# Target density for CsRbCl2 (P-3m1) and the biaxial strain in the (0001) plane that yields it

The density of CsRbCl2 (P-3m1) depends on the biaxial strain in the (0001) plane. Which biaxial strain in the (0001) plane gives 3.10 g/cm³, within 0.01 g/cm³? PBEsol calculations in VASP 6.6.1 are used to find out. Runs are available only at 0, +1, +2 and +3 %.

The search starts at 0 %. The result is 3.17 g/cm³. Current value: too high. It is known that stretching a crystal usually lowers its density. That points to +1 %, which gives 3.13 g/cm³. A straight line through the two latest runs meets the target at about +1.7 %. At +2 %, the nearest setting, the run gives 3.09 g/cm³. This is within the tolerance. The search ends.